## Looking for a target effective hole mass among crystals of three elements

We are looking for a crystal among 10 crystals of three elements with an effective hole mass of 1.445 mₑ, give or take 0.040 mₑ. Each candidate is calculated in turn with MS1 in VASP. We start from the minimum direct gap of the candidates, which earlier calculations have already provided.

```
candidate          minimum direct gap (eV)
CaTiN2 (I-42d)                       3.071
Al2GeSe (I-42d)                      1.824
Ca2ZrO4 (I4/mmm)                     3.895
MgGeN2 (I-42d)                       3.071
Ba3Ga2O6 (I4/mmm)                    1.784
MgZn3Se4 (P3m1)                      1.928
TiCdN2 (I-42d)                       2.848
TiZnN2 (I-42d)                       2.826
MgCdS2 (P3m1)                        2.520
SrAg2Te2 (P-3m1)                     1.098
```

The choice is guided by a trend seen in earlier results for crystals of three elements: the ones with a larger minimum direct gap mostly have a larger effective hole mass.

Our first calculation is for CaTiN2. The result is 1.245 mₑ.

That is too low. The next candidate, Ca2ZrO4, has a larger minimum direct gap (3.895 eV) and gives 1.452 mₑ.

This is close enough to the target of 1.445 mₑ, so the search ends with this crystal after two runs.